Which share of Sn replaced by Si gives HfSn3O8 (Pmmm) a formation energy of −2.359 eV/atom, within 0.030 eV/atom? Runs with PBEsol in VASP 6.6.1 settle it. Runs can be done only at 0, 33.3, 66.7 and 100 %.

At 0 %, the first result is −2.238 eV/atom. The first run used an end setting of the range and its result was too high, so only settings on one side remain. The next is 66.7 %, which gives −2.616 eV/atom. A straight line through the last two results points to roughly 21 %. We take 33.3 %, the nearest setting available, and get −2.349 eV/atom. That meets the target −2.359 eV/atom within the tolerance. Search complete after three runs.